Using GPAW with HSE06@PBE, we search for the biaxial strain in the (0001) plane at which the band gap of YIn2BiO6 (P-3m1) equals 2.54 eV, allowing 0.02 eV. The geometries used here come from earlier relaxations with PBEsol. Runs can be performed at 0, +1.5, +3 and +4.5 %, but not at any intermediate setting.

Our first run is at +1.5 % and gives 2.38 eV. Too low so far. To see which way to move, we add a run at 0 %, giving 2.26 eV.

The last two runs suggest, on a straight line, a setting of about +3.5 %. We use +3 % and get 2.53 eV. The result falls within the tolerance, and no further runs are needed.